### Matching a wanted minimum direct gap within a set of crystals of space group C2/m

Here we have 11 crystals of space group C2/m. We want one whose minimum direct gap is 2.8 eV, give or take 0.1 eV. The runs use LDA (VWN) in FLEUR MaX-R8.1, one candidate at a time. Before these calculations, all structures had been relaxed with PBE+D3(BJ).

The known values of the mean atomic mass are these:

| candidate | mean atomic mass (u) |
|---|---|
| Cd3Bi2S2Cl8 | 73.5 |
| ZnCdCl4 | 53.3 |
| PtSnS4 | 73.7 |
| MgZnCl4 | 38.6 |
| LiBiCl4 | 59.6 |
| HfSeS | 96.5 |
| Mo2SeS3 | 61.2 |
| CaCdBr4 | 78.7 |
| CuBiCl4 | 69.1 |
| SbBr3 | 90.4 |
| ZrPtS4 | 69.1 |

Earlier results for crystals of space group C2/m show a pattern. Those with a higher mean atomic mass mostly have a smaller minimum direct gap. We use this to choose the next candidate. The search begins with ZrPtS4, which gives 0.6 eV. The value is below the target. Next comes ZnCdCl4, whose mean atomic mass is lower at 53.3 u. The result is 3.5 eV. A linear estimate through the two most recent results gives a mean atomic mass of about 57.1 u. Of the candidates still available, LiBiCl4 lies nearest at 59.6 u, and its result is 2.8 eV. With this crystal the search is complete.